### Finding the biaxial strain in its plane that gives Al2GaInTeSe3 (single layer) a chosen mean nearest-neighbour distance

At what biaxial strain in its plane does the mean nearest-neighbour distance of Al2GaInTeSe3 (single layer) come to 2.480 Å, within 0.002 Å? To answer this, we carried out LDA calculations with the unnamed plane-wave code. Runs could be performed only at -2, -1, 0, +1 and +2 %.

Starting at -1 %, we obtain 2.464 Å.

Our value is too low. We know that stretching a crystal usually moves its atoms apart, so the next setting to try is +1 %, and it yields 2.480 Å. The result falls within the tolerance, which completes the search after two runs.